Identifying which of the crystals that contain nickel meets a set maximum atomic spin moment

Among 15 crystals that contain nickel, a crystal with a maximum atomic spin moment of 1.416 μB, within 0.100 μB, was sought. Candidates were calculated one after another using PBE in Elk 10.4.9. Before these calculations, the structures had been relaxed with PBEsol. The following values of density of states near the Fermi level, one per candidate, came from earlier calculations.

```
candidate     structure  DOS within 0.2 eV of the Fermi level (states/eV per atom)
NiO           rock salt                                                       0.66
FeNi          CsCl type                                                       1.52
AlNi3        Cu3Au type                                                       0.97
NiO         zinc blende                                                       0.91
MnNi3        Cu3Au type                                                       1.09
Ni3Pt        Cu3Au type                                                       1.61
Ni2Pt             P-3m1                                                       2.50
Mn2NiSi           F-43m                                                       0.93
NiPd3        Cu3Au type                                                       1.73
FeNi               R-3m                                                       0.88
FeNi             P4/mmm                                                       0.62
MnNiRhGe          F-43m                                                       0.79
MnNi2Sb         Heusler                                                       0.54
VNiSi      half-Heusler                                                       1.31
MnNi          CsCl type                                                       0.76
```

Candidates were picked using a trend seen in earlier results for crystals that contain nickel, where those with a higher density of states near the Fermi level mostly showed a smaller maximum atomic spin moment.

The search began with VNiSi, whose maximum atomic spin moment came out as 0.692 μB. The value was too low. The search moved to a lower density of states near the Fermi level with AlNi3 (0.97 states/eV per atom), which gave 0.183 μB. With AlNi3, the value went the wrong way despite the rule of thumb, so density of states near the Fermi level was not the only factor. The search was continued. To bring the value up toward the target, MnNi2Sb was taken next for its lower density of states near the Fermi level of 0.54 states/eV per atom. The result was 3.480 μB. A straight line through the last two results gave about 0.81 states/eV per atom for the density of states near the Fermi level at the target. The candidate left closest to this was MnNiRhGe, at 0.79 states/eV per atom, and it gave 3.417 μB. To bring the value down toward the target, NiO (zinc blende) was taken next for its higher density of states near the Fermi level of 0.91 states/eV per atom. The result was 1.414 μB. The tolerance was met with this crystal, and the search ended.